### A search through crystals of space group Imm2 for a given minimum direct gap

Among 10 crystals of space group Imm2, the search looks for one whose minimum direct gap comes to 3.0 eV, give or take 0.1 eV, calculating candidates one by one with r2SCAN in GPAW. The crystal structures used here had previously been brought to equilibrium with PBEsol. What is known beforehand is the mean atomic mass of each crystal, listed in the table below.

| candidate | mean atomic mass (u) |
|---|---|
| ZnCd2Te3 | 112.2 |
| YScAlN3 | 33.8 |
| ZnCd2S3 | 64.4 |
| GaIn2As2P | 80.0 |
| LaYAl2O6 | 37.8 |
| ZnCd2Se3 | 87.9 |
| SiGe5 | 65.2 |
| Ga2InP3 | 57.9 |
| NaNO2 | 17.2 |
| Ga3As2P | 65.0 |

In earlier calculations on crystals of space group Imm2, a higher mean atomic mass has mostly been accompanied by a smaller minimum direct gap, which gives the search a sensible direction.

The first candidate is ZnCd2Te3, and its minimum direct gap comes out at 1.4 eV.

The value lies below the target. A lower mean atomic mass is needed, and GaIn2As2P, with 80.0 u, gives 0.5 eV.

Contrary to the rule of thumb, GaIn2As2P lands further from the target, a reminder that the mean atomic mass does not tell the whole story. The search continues from here. Being too low, the result points towards a lower mean atomic mass, so NaNO2 is tried next. Its mean atomic mass is 17.2 u, and it yields 3.0 eV.

This is within the tolerance of the target value, so this crystal is the answer.